Take GaIn3N4 (Pm). Which biaxial strain in the (001) plane gives it an in-plane stress of 4.9 GPa, to within 0.5 GPa? We'll find out by running r2SCAN in VASP. The choices are -2, -1, +1 and +2 %. Those are the only settings we can run.

At +1 %, the result is 2.5 GPa. That's our starting point. The last value was too low. We know more stretching needs more tensile stress. That tells us the side to search. +2 % is next, and it gives 4.9 GPa. Close enough to 4.9 GPa. We can stop.